Among 17 crystals of three elements, one with a formation energy of −0.46 eV/atom (tolerance 0.10 eV/atom) is sought. Each candidate is calculated separately, PBE+U in VASP.

The table lists the mean atomic mass, known beforehand, for each candidate.

| candidate | structure | mean atomic mass (u) |
|---|---|---|
| Ca3EuBi16 | Imm2 | 181 |
| Mn4BO7 | P6_3 | 29 |
| Eu2In8Ni | P4/mmm | 116 |
| Ni4GeO7 | P6_3 | 35 |
| VAg5O4 | Pmn2_1 | 65 |
| GdVO3 | P2_1/c | 51 |
| Co2OF3 | Imma | 32 |
| GdIn4Pt | Pmma | 135 |
| GdMoC3 | Pmmn | 58 |
| Mn5NiO8 | P1 | 33 |
| K2Mn6O13 | C2/m | 29 |
| Eu6Ir6P17 | I-43m | 89 |
| V4GeO7 | P6_3 | 32 |
| Sc3MnO6 | Cmc2_1 | 29 |
| GdRe4Si2 | P4_2/mnm | 137 |
| CrIn2O3 | Pnma | 55 |
| Ta2CrO7 | Cm | 53 |

For crystals of three elements, earlier results link mean atomic mass and formation energy: where the mean atomic mass is higher, the formation energy is mostly higher as well. This sets the order of the search.

Run 1, Ca3EuBi16: −0.28 eV/atom. Too high, so a crystal with a lower mean atomic mass is next: GdRe4Si2 (mean atomic mass 137 u). It gives −0.44 eV/atom. This crystal matches the target within the tolerance, which ends the search after two runs.